**Strain along [11-20] under uniaxial stress as a means to set the minimum direct gap of GaSe (R3m)**

The question is at which strain along [11-20] under uniaxial stress the minimum direct gap of GaSe (R3m) reaches 0.878 eV, within 0.010 eV. Calculations with optB88-vdW in SIESTA answer it. Before these calculations, the structures were relaxed with HSE06+D3. Values can be obtained at 0, +0.5, +1 and +1.5 %, but not in between.

Starting at 0 %, the value is 0.938 eV. Too high a result at the end of the range leaves only one direction open. The first run gave such a result. The next run therefore uses +0.5 %. It yields 0.907 eV. A straight line through the last two runs reaches the target at about +0.97 %. The nearest setting available is +1 %. It gives 0.859 eV. No setting meets the target of 0.878 eV. It lies between the results for +0.5 % and +1 %, which are neighbours. Both miss the tolerance. The nearest result is 0.859 eV, from +1 %. Linear interpolation puts the target at about +0.80 %.

For reference, the runs are listed below in the order in which they were made.

| strain (%) | minimum direct gap (eV) |
|---|---|
| 0 | 0.938 |
| 0.5 | 0.907 |
| 1 | 0.859 |